Searching crystals of space group Imm2 that contain arsenic for a target band gap

Search among 12 crystals of space group Imm2 that contain arsenic for a band gap of 0.5 eV within 0.1 eV, calculating one candidate at a time with WC in SIESTA 5.4.2. Structures were relaxed beforehand with r2SCAN. Known mean atomic mass of the candidates:

<table>
<tr><th>candidate</th><th>mean atomic mass (u)</th></tr>
<tr><td>AlGaInAs3</td><td>73</td></tr>
<tr><td>TaNbAsP</td><td>95</td></tr>
<tr><td>AlIn2SbAs2</td><td>88</td></tr>
<tr><td>Ga5As3P2</td><td>64</td></tr>
<tr><td>Ga5As4P</td><td>68</td></tr>
<tr><td>Nb2AsP</td><td>73</td></tr>
<tr><td>GaIn4As2P3</td><td>77</td></tr>
<tr><td>AlGa2SbAs2</td><td>73</td></tr>
<tr><td>B3SbAs2</td><td>51</td></tr>
<tr><td>In3As2P</td><td>88</td></tr>
<tr><td>B3As2N</td><td>33</td></tr>
<tr><td>B3As2P</td><td>36</td></tr>
</table>

Among crystals of space group Imm2 that contain arsenic, a higher mean atomic mass has mostly gone with a smaller band gap in earlier results. The choice follows this.

Beginning with GaIn4As2P3, the result is 0.2 eV. The result is too low, so Ga5As3P2 follows, its mean atomic mass lower at 64 u. Result 1.0 eV. The result is too high, so AlGaInAs3 follows, its mean atomic mass higher at 73 u. Result 0.5 eV. This crystal meets the target of 0.5 eV within tolerance. Search ends.